A series of PBEsol calculations with GPAW was used to identify the biaxial strain in the (110) plane at which the in-plane stress of Al2RuMo5 (P-4m2) comes to 6.8 GPa, within 0.7 GPa. Calculations are available only at the following settings: -1.6, -0.8, +0.8 and +1.6 %.

The first setting, +0.8 %, gives a value of 3.4 GPa.

It is known that more stretching needs more tensile stress. As the value so far was too low, the search moved to +1.6 %, where the result was 6.6 GPa. This lies within the tolerance of the target value, and the search therefore stops here.